Target volume per atom of Zr3HfO8 (P-4m2) and the corresponding biaxial strain in the (001) plane

Calculations with PBEsol in VASP were used to find the biaxial strain in the (001) plane at which Zr3HfO8 (P-4m2) attains a volume per atom of 11.067 Å³, within 0.020 Å³. Only the values 0, +0.5, +1 and +1.5 % can be sampled in the calculations.

The search was begun at 0 %, where 11.020 Å³ was obtained.

The result up to this point was too low. This, together with the fact that stretching a crystal usually gives it more volume, led to +1 % being calculated next, and 11.197 Å³ was obtained.

A straight line through the last two runs reaches the target at about +0.27 %. The nearest available setting, +0.5 %, gave 11.108 Å³.

No setting was found to meet the target. Results for 0 % and +0.5 %, which are adjacent among the available settings, enclose 11.067 Å³, yet both lie outside the tolerance. Linear interpolation places the target near +0.27 %. The closest result, 11.108 Å³, was obtained for +0.5 %.